**A search of crystals of space group R3m for a given formation energy**

The formation energy is to be calculated with r2SCAN+D3(BJ)-ATM in the unnamed plane-wave code, one crystal at a time, until one of 11 crystals of space group R3m is found with a value of -1.0429 eV/atom, within 0.0900 eV/atom. The following values of volume per atom come from earlier calculations on the candidates.

| candidate | volume per atom (Å³) |
|---|---|
| Al2GaIn2Sb5 | 31.176 |
| Al2PN | 14.883 |
| KNaNb2O6 | 12.639 |
| CdSnAsP | 26.797 |
| Zn3CdSiSnO8 | 11.127 |
| GaSbTeSe2 | 26.075 |
| Cd5Te4Se | 33.443 |
| GaAsTeSe2 | 24.051 |
| Mg3ZnSiSnO8 | 10.370 |
| MoS2 | 18.113 |
| GaBiTeSe2 | 27.038 |

The choice of candidates is guided by a trend seen in earlier results for crystals of space group R3m: where the volume per atom is larger, the formation energy is mostly higher as well.

We start with GaAsTeSe2. Its formation energy comes out as -0.2820 eV/atom. The result lies above the target, which points to a smaller volume per atom. The next candidate is MoS2, with 18.113 Å³, and it gives -1.0627 eV/atom. The deviation is within the tolerance. The crystal sought has therefore been found after two runs.